## Finding the thickness of a film with (100) faces that gives B3P2N (Imm2) a target surface energy

This search asks at which thickness of a film with (100) faces the surface energy of B3P2N (Imm2) reaches 1.289 J/m², within 0.020 J/m². PBEsol calculations in VASP answer it. For this question, the data set offers runs at 4.5, 6, 7.5 and 9 Å and nowhere else.

Starting at 6 Å, the calculation gives 1.387 J/m². That is too high, and one run does not show which way to go, so a second run follows at 9 Å. It gives 1.275 J/m². This value falls within the tolerance of the target, so the search ends here after two runs.